**Finding a suitable substitution energy among mercury-doped crystals**

In this example we search 10 mercury-doped crystals for one with a substitution energy of 0.96 eV, within 0.04 eV. Each candidate's substitution energy is calculated in turn with PET-OMat-S in UPET. Earlier calculations provide the following values of the distance to the site's neighbours for the candidates.

| candidate | crystal structure | defect | mean distance to neighbours (Å) |
|---|---|---|---|
| AlInAsP | Pmm2 | Hg-doped, cell of 32 atoms | 2.6197 |
| GaIn3As4 | R3m | Hg-doped, cell of 32 atoms | 2.6761 |
| Ga3InP4 | R3m | Hg-doped, +3% biaxial strain in the (0001) plane, cell of 32 atoms | 2.5457 |
| AlB2P3 | Cmc2_1 | Hg-doped, cell of 72 atoms | 2.4766 |
| CdTe | zinc blende | Hg-doped, cell of 32 atoms | 2.8803 |
| GaIn2Sb3 | P3m1 | Hg-doped, cell of 24 atoms | 2.8138 |
| AuPd | R-3m | Hg-doped, cell of 32 atoms | 2.8833 |
| TaNbAl6 | P4/mmm | Hg-doped, cell of 32 atoms | 2.8884 |
| AlAgTe2 | I-42d | Hg-doped, cell of 32 atoms | 2.8404 |
| Ga3InSe4 | – | Hg-doped, sheet, cell of 32 atoms | 2.6981 |

In earlier results for mercury-doped crystals, the distance to the site's neighbours and the substitution energy mostly move in opposite directions, with a larger distance to the site's neighbours going with a lower substitution energy. This tells us which candidate to pick. We begin with Hg-doped Ga3InP4, which gives a substitution energy of 1.56 eV. Too high. Following the rule of thumb, we move to a larger distance to the site's neighbours and try Hg-doped Ga3InSe4 (2.6981 Å), which gives 0.95 eV. This lies within the tolerance, so we have found our crystal after two runs.